The mean nearest-neighbour distance across crystals of space group P-6m2 and the search for a match

Our target is a mean nearest-neighbour distance of 2.3696 Å, within 0.0200 Å, among 11 crystals of space group P-6m2. Candidates are calculated one at a time with MACE-MPA-0 in MACE 0.3.16. For guidance we list the known mean atomic mass of each candidate:

```
candidate,mean atomic mass (u)
GaInPt4,160.81
Ta4VN5,84.48
In3ICl2,90.38
Ni2SbAs,78.52
CrMoP2,52.47
YGa3N4,44.26
Pt4GePb,176.69
Nb4VC2N3,48.86
Mn2TeSe,79.11
NiCu3,62.33
Hf4BiAsP2,132.48
```

Earlier work on crystals of space group P-6m2 shows that their mean atomic mass and mean nearest-neighbour distance mostly rise together: a higher mean atomic mass tends to mean a larger mean nearest-neighbour distance. This informs our choice. The first candidate is Pt4GePb, with a mean nearest-neighbour distance of 2.6741 Å. The value lies above the target, so we move to Hf4BiAsP2, whose lower mean atomic mass of 132.48 u should help. It gives 2.6450 Å. Since the value is too high, the next candidate should have a lower mean atomic mass. We chose In3ICl2, with 90.38 u, and found 3.3082 Å. Against expectation, the value for In3ICl2 moved away from the target, so the mean atomic mass is only part of the picture. We continue nonetheless. To bring the result down, we pick a crystal with a lower mean atomic mass, namely YGa3N4 (44.26 u), and obtain 2.0752 Å. Following a straight line through the previous two results, the target lies at a mean atomic mass of about 55.27 u. We therefore take CrMoP2, whose mean atomic mass of 52.47 u is closest among the rest, and obtain 2.3782 Å. This meets the target of 2.3696 Å within the tolerance, so the search ends with this crystal.